## Selection by formation energy among crystals of space group Cmmm

Among 12 crystals of space group Cmmm, one with a formation energy of −0.8319 eV/atom, within 0.0600 eV/atom, is sought. Candidates are calculated one at a time with PBEsol in VASP 6.6.1.

Already known for all candidates is the mean atomic mass:

| candidate | mean atomic mass (u) |
|---|---|
| MoTe2O9 | 41 |
| Cr2AlB2 | 31 |
| TiNbMo2 | 83 |
| ZnCdO2 | 52 |
| Mg3ZnTe4 | 81 |
| SiTeO4 | 37 |
| Ta5V | 159 |
| NaMnF4 | 26 |
| NbRe | 140 |
| TiMo7 | 90 |
| Ti3CN2 | 31 |
| ZnPt3O6 | 75 |

Among crystals of space group Cmmm, those with a higher mean atomic mass have mostly had a higher formation energy in earlier results, and the choice of candidates follows this.

Starting with TiNbMo2 gives −0.0833 eV/atom. This is too high, so a crystal with a lower mean atomic mass comes next: MoTe2O9, with 41 u. It gives −1.2352 eV/atom. A linear estimate from the last two results places the target near a mean atomic mass of 56 u. The closest remaining candidate is ZnCdO2, at 52 u, giving −1.2155 eV/atom. Since the value is too low, the search moves to a higher mean atomic mass: ZnPt3O6 (75 u), giving −0.8046 eV/atom. The value falls inside the tolerance, so the search stops with this crystal.